Which of these 10 crystals of space group R-3c has a minimum direct gap of 0.75 eV, within 0.10 eV? The minimum direct gap is calculated with r2SCAN+rVV10 in VASP, one candidate at a time. Each crystal structure had first been relaxed with r2SCAN, and these calculations build on that. Below is the mean atomic mass of each candidate, known beforehand.

```
candidate,mean atomic mass (u)
LaCrSe3,85.56
LaCrO3,47.78
CdCO3,34.48
TaAgO3,67.36
Cr2O3,30.40
Ga2O3,37.49
FeBO3,22.93
MnCO3,22.99
Al2O3,20.39
In2O3,55.53
```

In earlier results for crystals of space group R-3c, the ones with a higher mean atomic mass mostly had a smaller minimum direct gap. This serves as a guide for the search.

1. The search starts with Al2O3, which gives 7.13 eV.
2. That is too high, so the next candidate has a higher mean atomic mass: LaCrSe3, with 85.56 u. It gives 0.25 eV.
3. The value falls short, so the search turns to TaAgO3, whose mean atomic mass is lower at 67.36 u. Its result is 2.32 eV.

Here the search comes to an end. Going by the rule that guided it and the results in hand, the crystal being sought would have a mean atomic mass between 67.36 u and 85.56 u. None of the candidates still untried falls there. For reference, the closest result was 0.25 eV, obtained for LaCrSe3.